Target: a Debye temperature of 252 K, within 10 K, among 9 crystals of space group P31m. Candidates are computed one by one using PET-MAD-S 1.6 in UPET 0.3.1. Below are the mean nearest-neighbour distances of the candidates, as found in earlier calculations.

```json
[
  {"candidate": "ScIn5N6", "mean nearest-neighbour distance (Å)": 2.1387},
  {"candidate": "Ga6SbAs5", "mean nearest-neighbour distance (Å)": 2.4719},
  {"candidate": "Al5GaP6", "mean nearest-neighbour distance (Å)": 2.3676},
  {"candidate": "Si2SnC", "mean nearest-neighbour distance (Å)": 2.0067},
  {"candidate": "Mg6SeS5", "mean nearest-neighbour distance (Å)": 2.4614},
  {"candidate": "GaIn2Cu3Se3S3", "mean nearest-neighbour distance (Å)": 2.3695},
  {"candidate": "TaNbN", "mean nearest-neighbour distance (Å)": 2.1530},
  {"candidate": "Zr3Hf3C5N", "mean nearest-neighbour distance (Å)": 2.3119},
  {"candidate": "Mg3Zn5CdSe9", "mean nearest-neighbour distance (Å)": 2.4869}
]
```

Earlier results show that, for crystals of space group P31m, the Debye temperature is mostly lower when the mean nearest-neighbour distance is larger. This guides which candidate comes next.

The first candidate is Ga6SbAs5, with a Debye temperature of 311 K.

Too high. Next is Mg3Zn5CdSe9, with the larger mean nearest-neighbour distance of 2.4869 Å, giving 257 K.

The result is within tolerance, so this is the crystal sought, and the search ends after two runs.